Calculations with PBEsol (VASP 6.6.1) were used to establish which strain along [100] under uniaxial stress brings the uniaxial stress of Sr2CoCuO6 (P4/mmm) to 2.056 GPa, with a tolerance of 0.300 GPa. At -2, -1, +1 and +2 %, and at no other setting, runs could be performed.

The first run, at −2 %, gives −3.540 GPa.
So far the result is too low, and more stretching needs more tensile stress. The search therefore moves to −1 %, where the value is −1.700 GPa.
A straight line through the last two runs reaches the target at about +1.0 %. The nearest available setting is +1 %, which gives 1.450 GPa.
A further step in the same direction, to +2 %, gives 2.779 GPa.
Between the adjacent settings +1 % and +2 % the results enclose 2.056 GPa without either lying within the tolerance. A linear estimate between them gives about +1.5 %. The closest of the computed results is 1.450 GPa, obtained for +1 %.